# Crystals that contain bismuth screened for volume per atom

The task is to identify which of 11 crystals that contain bismuth has a volume per atom within 0.6 Å³ of 11.3 Å³, calculating the volume per atom with PBEsol in VASP for one candidate at a time. Known values of mean atomic mass for all candidates:

```
candidate,mean atomic mass (u)
Al2GaBiO6 (Pm),42.9
Ga4BiAs3 (Pmm2),89.1
AuPdSn6Bi2 (P2),143.4
K3TaBi2O9 (P4/mmm),57.3
Sn6BiAs (R3m),124.5
CaCuBi (half-Heusler),104.2
AlRuBi2O6 (P4/mmm),64.2
LiBiTe2 (I4_1/amd),117.8
Ca2NbBiO6 (Pmm2),47.8
TiFePbBiO6 (Imm2),61.6
KHf2BiO6 (I-42m),70.1
```

Within crystals that contain bismuth, earlier results link a higher mean atomic mass to a larger volume per atom in most cases. Candidates are chosen with this in mind.

We start with AuPdSn6Bi2: 25.2 Å³. To bring the value down, KHf2BiO6 is chosen for its lower mean atomic mass of 70.1 u. It yields 13.3 Å³. The last two results, on a straight line, place the target near a mean atomic mass of 57.8 u. We take K3TaBi2O9, the closest of the rest at 57.3 u, and obtain 14.1 Å³. The result for K3TaBi2O9 departs from the expected trend, which shows that the mean atomic mass is only a rough guide. The search proceeds. Since the value is above the target, the next candidate has a lower mean atomic mass: Al2GaBiO6 at 42.9 u, giving 11.3 Å³. With this result the crystal in question is found, after four runs.